# Tuning the maximum zone-centre phonon frequency without LO shift of Hg3SeS2 (P3m1) by pressure

I searched for the pressure that gave Hg3SeS2 (P3m1) a maximum zone-centre phonon frequency without LO shift of 268.21 cm⁻¹ within 2.00 cm⁻¹, calculating each setting with PBE in VASP 6.6.1. Only the settings 0, 2, 4 and 6 GPa were available for runs, so I could not check anything in between.

At 0 GPa, the first result was 253.04 cm⁻¹.
The result from the first run, made at an end setting, was too low. Because no setting existed past that end, the search could only continue in one direction, and 2 GPa gave 267.92 cm⁻¹.
Since that was close enough to 268.21 cm⁻¹, no further runs were needed.